Which of 14 crystals of space group I4/mmm reaches a formation energy of −1.021 eV/atom, within 0.100 eV/atom? We compute candidates one by one using PBEsol in VASP. Earlier calculations supply the mean nearest-neighbour distance of the candidates. They appear in the following table.

```
candidate   mean nearest-neighbour distance (Å)
MnAg2F4                                  2.0751
TaWMo10                                  2.7173
Au3Pt                                    2.8303
Cd4Ni                                    2.6139
Co4NiGe10                                2.4145
LiAu8                                    2.8144
Ba3Y2O5F2                                2.3701
InCuAu2                                  2.8248
SrRh2P2                                  2.5142
Hf2Nb2CrN5                               2.1136
Cs2HgO2                                  2.3297
Ca4P2O                                   2.5067
Zr2TiN3                                  2.1729
Y2SeO2                                   2.4140
```

For crystals of space group I4/mmm, earlier results link a larger mean nearest-neighbour distance to a higher formation energy in most cases. That guides which candidate comes next.

1. First candidate: Cd4Ni. Its formation energy comes out at 0.153 eV/atom.
2. The result lies above the target. Next is Ba3Y2O5F2, whose mean nearest-neighbour distance is smaller (2.3701 Å), and it yields −3.394 eV/atom.
3. We fit a straight line to the last two results and find a mean nearest-neighbour distance of about 2.5332 Å. Among the rest, SrRh2P2 (2.5142 Å) is nearest. It gives −0.992 eV/atom.

This crystal is the one the search looks for, so it stops here.